Selecting from crystals of four elements by Debye temperature

We have 9 crystals of four elements and want one with a Debye temperature of 349 K, give or take 9 K. The Debye temperature is obtained from SevenNet-l3i5 calculations in SevenNet, for one candidate after another. From earlier calculations, the candidates have these values of volume per atom:

```
candidate   structure  volume per atom (Å³)
LaAlPbO4         I4mm                  13.3
Ba3HfNb2O9     P4/mmm                  14.5
YGa2InO6           Cm                  12.8
BaZr2PbO6      P4/mmm                  15.2
NiPt3Si3Ge         Pm                  15.0
AlGaIn2Sb4      P-4m2                  33.2
Al2GaInS6          R3                  19.2
K2NbSbO6         Amm2                  13.3
Eu3In2O5F2     I4/mmm                  15.9
```

The choice is guided by what earlier results show for crystals of four elements, namely that a larger volume per atom mostly comes with a lower Debye temperature.

The first candidate is AlGaIn2Sb4, with a Debye temperature of 177 K. Since this falls short, we choose a candidate with a smaller volume per atom, namely Al2GaInS6 (19.2 Å³). Its result is 352 K. That matches 349 K within the tolerance, so this crystal is the one sought, found after two runs.